Which of 12 films with (101) faces has an ionisation energy of 5.391 eV, within 0.100 eV? We calculate the ionisation energy with HSE06@PBE in GPAW 26.7.0, one candidate at a time. Before these calculations, we relax the crystal structures with PBEsol.

The next table collects the band gap for each candidate, as found in earlier calculations.

```
candidate       crystal structure                     film  band gap (eV)
KAlTe2(101)                I4/mcm                    5.3 Å            3.0
Zr5Se2O8(101)                   –  15 Å, Se at the surface            2.4
GeO2(101)                  rutile                    7.3 Å            3.5
InTlSe2(101)               I4/mcm                    7.8 Å            1.9
ZrSiO4(101)                I4_1/a                   12.9 Å            5.6
Pt3SeS2(101)                    –   9 Å, Se at the surface            0.9
SiO2(101)                  rutile                    4.5 Å            7.2
ZnGa2S4(101)                    –    9 Å, S at the surface            3.2
ZnGa2TeS3(101)                  –   9 Å, Te at the surface            2.4
HfO2(101)                P4_2/nmc                   11.7 Å            6.1
PtS(101)                 P4_2/mmc                   12.1 Å            1.3
ZrO2(101)                P4_2/nmc                   11.8 Å            5.7
```

For films with (101) faces, earlier results link a larger band gap to a higher ionisation energy in most cases. We let this steer the search.

First we calculate HfO2(101), which gives an ionisation energy of 7.985 eV. That is too high, so we turn to a crystal with a smaller band gap: InTlSe2(101), with 1.9 eV. It gives 5.331 eV. This crystal meets the requirement, and we end the search.